The aim here is to find the strain along [110] under uniaxial stress at which NiCu2Ag (I-4m2) has a uniaxial stress of −4.587 GPa to within 0.400 GPa. We address this with LDA in SIESTA 5.4.2. Runs are available at -2.4, -1.2, +1.2 and +2.4 % and at no other settings.

The first run, at −1.2 %, gives −2.106 GPa. The value so far is too high. Since more stretching needs more tensile stress, the next run moved to −2.4 %, which gave −4.772 GPa. The result falls within the tolerance, so this setting is the one we keep. If we interpolate between the calculated points, a value of exactly −4.587 GPa corresponds to about −2.32 %.